The aim here is to find the biaxial strain in the (010) plane at which the minimum direct gap of SiGeSn2O8 (Cmm2) reaches 1.4 eV, to within 0.1 eV. This was done with calculations using SCAN in VASP. The crystal structures had already been relaxed with PBE before these calculations were done. It should be said that runs could only be carried out at -1.5, 0, +1.5 and +3 %, and no intermediate settings were considered.

Starting at -1.5 % gives a value of 2.0 eV.
The first run used the setting at one end of the available range, and the value it gave was too high. This meant that only the settings on one side of it were left to try, so the next run used +1.5 %, which gave 1.4 eV.
The result is within the tolerance of the target, so the search finished after two runs.